Using Quantum ESPRESSO 7.5 with PBEsol, we search for the pressure that gives ZnSe (zinc blende) a Grüneisen parameter of 0.67, accepting any result within 0.01 of this value. Only the settings 0, 1, 2 and 3 GPa are admissible in the runs, which means that the search proceeds over these values alone.

We begin at 0 GPa, where the calculation yields 0.79. With the first run placed at the outermost setting and its result above the target, every remaining candidate lies on one side. The next step is 2 GPa, and it gives 0.67. That is close enough to the target, so the search stops at this point, having taken two runs.